The objective was a volume per atom of 11.10 Å³ (tolerance 0.01 Å³) for Co (fcc), adjusted through the strain along [111] under uniaxial stress. Runs were done in LAMMPS 22 Jul 2025 with MEAM. Runs were possible only at -0.75, 0, +0.75 and +1.5 %.

The search started at +1.5 %, which gave 11.14 Å³. It was known that stretching a crystal usually gives it more volume. As the current value was too high, the search moved to 0 %, which gave 11.06 Å³.

By linear estimate from the two latest runs, the target lay near +0.75 %. The next run used +0.75 % and gave 11.10 Å³. That value lay within the tolerance, and the search was closed.

A complete log of the runs, in order of execution, follows.

| strain (%) | volume per atom (Å³) |
|---|---|
| 1.5 | 11.14 |
| 0 | 11.06 |
| 0.75 | 11.10 |